At what share of Se replaced by S does the mean nearest-neighbour distance of CsK3Se6 (Cm) reach 2.5658 Å, to within 0.0100 Å? We answer this with calculations using PBEsol in GPAW 26.7.0. The runs are restricted to 0, 16.7, 66.7, 83.3 and 100 %, and no other settings can be used.

Starting at 83.3 %, we obtain 2.5847 Å.

Since the value is too high and one run cannot indicate the direction, we try 100 % next. This gives 2.5361 Å.

Neither 83.3 % nor 100 % gives a result within the tolerance, even though the target of 2.5658 Å lies between them and they are adjacent settings. The closest result is that of 83.3 %, namely 2.5847 Å, and a linear estimate places the target at about 90 %.